### The biaxial strain in the (100) plane at which GaCuO2 (Pna2_1) reaches a target volume per atom

For GaCuO2 (Pna2_1), we search for the biaxial strain in the (100) plane that brings the volume per atom to 12.301 Å³. A result within 0.007 Å³ counts as a match. The method is PET-OMat-S, and the program is UPET. Only the following settings are possible for the runs: -1.5, -1, -0.5 and 0 %.

The first result, at −1 %, is 12.212 Å³.

The result was too low, so the setting had to change. From physics, stretching a crystal usually gives it more volume. This points to −0.5 %, which gave 12.257 Å³.

A linear estimate from the last two runs gives about −0.01 %. The closest setting we have is 0 %. The run there gives 12.305 Å³.

That is close enough to the target of 12.301 Å³. The search stops here.